Selection of crystals that contain silver by bulk modulus

The question considered here is which of 10 crystals that contain silver has a bulk modulus of 185 GPa, within 5 GPa. The bulk modulus is calculated for one candidate at a time with PET-OMat-S in UPET.

For each of the candidates, the formation energy is already known from previous calculations and is shown below.

| candidate | structure | formation energy (eV/atom) |
|---|---|---|
| MgAg2SiS4 | Pmn2_1 | −0.6605 |
| CdCuAgSiSe4 | I-4 | −0.3674 |
| Co2AgPd | P-6m2 | 0.2672 |
| Ag4PtIr3 | P-6m2 | 0.2721 |
| Ag2HgSiTe4 | I-42m | −0.1152 |
| Al4Co2AgRu | I4/mmm | −0.4648 |
| CoAgSn | I4/mmm | 0.2042 |
| Ag3Au2Bi | R32 | 0.0282 |
| Fe2CoAg | Pmmm | 0.2270 |
| Mg2GaAgSe4 | I-42m | −0.8484 |

The selection is guided by a trend found earlier for crystals that contain silver: those with a higher formation energy tend to have a higher bulk modulus. Ag3Au2Bi is calculated first and gives 84 GPa. The value lies below the target. The search therefore turns to Co2AgPd, whose formation energy of 0.2672 eV/atom is higher, and obtains 143 GPa. Being too low, this result points to a crystal with a higher formation energy. The choice falls on Ag4PtIr3 (0.2721 eV/atom), which yields 183 GPa. This value agrees with the target of 185 GPa within the tolerance, so this crystal is the one sought.